## Biaxial strain in the (001) plane as a handle on the volume per atom of InCuSe2 (I-42d)

Let's find, for InCuSe2 (I-42d), the biaxial strain in the (001) plane at which the volume per atom is 24.220 Å³, allowing 0.020 Å³ either way. The calculations are done with PBEsol in VASP. Before guessing, remember that the setting can only be -1, -0.5, 0, +0.5 and +1 %, because those are the runs we are able to do.

We start at 0 % and get 24.130 Å³. We are too low at this point. The physics helps here: stretching a crystal usually gives it more volume. So we move to +1 %, and that gives 24.284 Å³. A straight line through the last two runs hits the target at about +0.58 %. The nearest available setting is +0.5 %, and there we get 24.208 Å³. Here the result is inside the tolerance, and the search is done after three runs.